Sought is the one among 16 films with (100) faces whose ionisation energy equals 8.37 eV within 0.10 eV. Each candidate is calculated in turn with HSE06 using VASP 6.6.1. Before these calculations, all structures had been relaxed with PBEsol. From earlier calculations, the band gap of every candidate is already known, as listed below.

```
candidate        crystal structure                   film  band gap (eV)
Al3As2P(100)                 I-4m2                  5.9 Å           0.91
Pb3TeSeS(100)                 I4mm                  8.7 Å           1.23
YbH2(100)                     Pnma                 11.3 Å           4.13
BaAl2Te4(100)                 I422                  8.5 Å           2.86
Si2Ge3Sn(100)                I-4m2        4.0 Å, H-capped           2.20
VBS4(100)                      I-4                  5.0 Å           1.63
LiGaO2(100)                 Pna2_1                  8.1 Å           3.59
In2TeS(100)                 Pmn2_1                  8.4 Å           1.40
Cs2SnBrCl5(100)               I4mm                 14.8 Å           3.65
YAgTe2(100)                P-42_1m                 17.3 Å           1.33
BaTe3(100)                 P-42_1m                  4.0 Å           1.33
BaCdAsF(100)                P4/nmm                 13.1 Å           1.67
HfO2(100)                        –  7 Å, O at the surface           5.25
Si5Ge(100)                    Imm2        7.8 Å, H-capped           1.92
In3Sb2As(100)                I-4m2                  9.1 Å           1.26
ZrTiO4(100)                 Pmn2_1                  7.8 Å           5.47
```

Earlier results for films with (100) faces show that those with a larger band gap mostly also have a higher ionisation energy. This guides the choice of candidates.

The search begins with In3Sb2As(100), which gives 4.97 eV.

With the value below the target, ZrTiO4(100) is tried next for its larger band gap of 5.47 eV. The result is 8.42 eV.

That is close enough to 8.37 eV, so the search stops after two runs.